### Looking through films with (001) faces that contain oxygen for a given electron affinity

The question is which of 12 films with (001) faces that contain oxygen has an electron affinity of 4.32 eV, within 0.10 eV. I calculated the electron affinity for one candidate at a time, with PBEsol in SIESTA 5.4.2. The crystal structures had been relaxed beforehand with PBE, a different method from the one used here.

Here is the band gap of each candidate, taken from earlier calculations.

| candidate | crystal structure | film | band gap (eV) |
|---|---|---|---|
| LuNbO4(001) | P2_1 | 5.3 Å | 2.4 |
| HfO2(001) | Pbca | 5.1 Å | 2.7 |
| ZrHfO4(001) | P2_1 | 5.3 Å | 2.8 |
| HfSnO4(001) | P2_1/c | 5.4 Å | 2.2 |
| ZnWO4(001) | P2/c | 7.5 Å | 2.7 |
| ScTaO4(001) | P2/c | 7.7 Å | 2.9 |
| Al4GeO8(001) | C2/m | 22.9 Å | 1.8 |
| PbSeO3(001) | P2_1/m | 6.4 Å | 3.7 |
| Al2Ga2SiO8(001) | C2/m | 22.5 Å | 1.6 |
| In2MoO6(001) | P4_2/mnm | 4.8 Å | 0.7 |
| MgSiO3(001) | Pnma | 9.7 Å | 3.3 |
| SiO2(001) | P4_2/mnm | 8.1 Å | 2.2 |

I went by a trend seen in earlier results for films with (001) faces that contain oxygen. Those with a larger band gap mostly have a smaller electron affinity. The search began with MgSiO3(001). That gives 3.41 eV. The value is too low. Next came ZrHfO4(001), with a smaller band gap of 2.8 eV. That gives 1.00 eV. With ZrHfO4(001), the rule of thumb failed. Other factors besides band gap matter here. To raise the result, we pick In2MoO6(001), whose band gap is smaller at 0.7 eV. The calculation gives 4.26 eV. That settles it, after three runs in total.